### Worked exercise: screening crystals that contain magnesium for a given minimum direct gap

Using RPBE in GPAW 26.7.0, we calculated the minimum direct gap of one candidate at a time, looking among 8 crystals that contain magnesium for a value of 4.849 eV within 0.200 eV. Before these calculations, the crystal structures had been relaxed with PBEsol.

The known mean atomic mass of each candidate is given below.

| candidate | mean atomic mass (u) |
|---|---|
| MgH2 (rutile) | 8.77 |
| BaMg2F6 (P-3m1) | 33.33 |
| MgZnSe2 (R3m) | 61.91 |
| MgS (rock salt) | 28.18 |
| MgTa2O6 (P4_2/mnm) | 53.58 |
| Mg3B2O6 (Pnnm) | 17.32 |
| Mg2Pb4TeSe4S (Amm2) | 112.75 |
| MgTe3 (P-42_1m) | 101.78 |

The choice was guided by earlier results for crystals that contain magnesium: among them, a higher mean atomic mass mostly came with a smaller minimum direct gap. A first run was made for MgTe3, giving 0.649 eV. The value lay below the target, so the search moved to a lower mean atomic mass. For MgS, with 28.18 u, the calculation gave 3.924 eV. Since the value was below the target, the search moved to a lower mean atomic mass with MgH2, at 8.77 u, which gave 4.746 eV. The value was close enough to 4.849 eV, and the search stopped with this crystal.